The task is to find the pressure at which the c-axis Drude plasma energy of Al3Ni2 (P-3m1) reaches 4.585 eV, within 0.005 eV. PBEsol calculations in the unnamed code provide the answer. The setup permits calculations at 0, 2, 4 and 6 GPa and at no other settings.

Starting at 2 GPa, the result is 4.548 eV. With the value too low and only one run done, we test 4 GPa to find the direction. It returns 4.586 eV. The target is met at 4 GPa, where the value is 4.586 eV. The search uses two runs.